This protocol describes a search through 11 crystals that contain gallium for an isotopically pure lattice thermal conductivity at 300 K of 8.47 W/(m K), within 1.00 W/(m K). The candidates are calculated one by one with VASP at the PBEsol level.

For every candidate, the mean atomic mass is known beforehand. It is given in the following table.

```
candidate    structure  mean atomic mass (u)
Al2GaN3           Immm                    28
ScAl2Ga3N6       P-4m2                    33
Al3GaIn2Sb6       P3m1                    93
Al3Ga2As3P2        R3m                    51
AlGa2As3          Imm2                    65
AlGa2In2Sb5        R3m                   100
GaIn3Sb4          Pmm2                   113
Ga3SbAsP          P3m1                    73
Ga3As2P          I-4m2                    65
ZnGaCuSe3           Cm                    73
Ga4As3P          P-43m                    67
```

To guide the choice, we rely on a trend seen in earlier results for crystals that contain gallium: where the mean atomic mass is higher, the isotopically pure lattice thermal conductivity at 300 K is mostly lower. Run 1: Ga4As3P, which gives 33.91 W/(m K). We are above the target and go to a higher mean atomic mass: the calculation for GaIn3Sb4, with a mean atomic mass of 113 u, yields 9.37 W/(m K). This crystal is therefore the one we were looking for, and the search ends after two runs.